This section seeks the pressure for which Ti2CS (P6_3/mmc) attains a mean nearest-neighbour distance of 2.200 Å, allowing a deviation of 0.003 Å. The mean nearest-neighbour distance is calculated with PBEsol using GPAW 26.7.0. Runs were possible at 0, 2.5, 5 and 10 GPa only, and the discussion below is confined to these settings.

At 0 GPa, the initial calculation yields a value of 2.226 Å. At 2.5 GPa, the calculation gives 2.217 Å. This setting was selected because the preceding value was too high and because pressure usually brings the atoms closer together.

Drawing a straight line through the two most recent results, the target would be met at approximately 7.2 GPa. The calculation is therefore made at 5 GPa, the nearest available setting, and gives 2.209 Å. The straight line defined by the last two results crosses the target at roughly 7.8 GPa. The run at 10 GPa, the nearest setting, gives 2.194 Å. The search ends without a setting that meets the tolerance. The settings 5 GPa and 10 GPa are adjacent, and their results enclose the target of 2.200 Å, but both lie outside the permitted deviation. The closest result is that of 10 GPa, namely 2.194 Å. Interpolating linearly between the two gives an estimate of about 8.0 GPa.